Using UPET at the PET-OMAD-S level, we looked for a crystal among 12 crystals of space group P-43m whose Young's modulus is 91.22 GPa, within 2.00 GPa, one calculation at a time. The volume per atom of each candidate is already known from earlier calculations:

| candidate | volume per atom (Å³) |
|---|---|
| Si5Sn3 | 25.0 |
| Zn4SeO3 | 13.9 |
| Zn4S3O | 17.1 |
| InB3P4 | 14.6 |
| Mg3Cd5Si4 | 21.1 |
| Mg7CdSi4 | 21.0 |
| In4AsP3 | 26.1 |
| NbCu3S4 | 19.9 |
| Ga4Sb3P | 26.2 |
| ZnCd3Se4 | 26.6 |
| Ca4SiBr4 | 34.4 |
| Zn4Te3Se | 26.6 |

Going by earlier results for crystals of space group P-43m, candidates with a larger volume per atom should mostly have a lower Young's modulus, so the choice is made on that basis.

First up is Si5Sn3: its Young's modulus comes out at 80.04 GPa. The value is too low, so the next candidate, Mg3Cd5Si4, has a smaller volume per atom (21.1 Å³). It yields 67.80 GPa. The rule of thumb fails for Mg3Cd5Si4, whose result moved away from the target. Clearly the volume per atom is not the whole story, and the search continues. Since the value falls short, we chose Zn4S3O, with a smaller volume per atom of 17.1 Å³, and obtained 90.99 GPa. That identifies the crystal sought, and no further candidates are needed.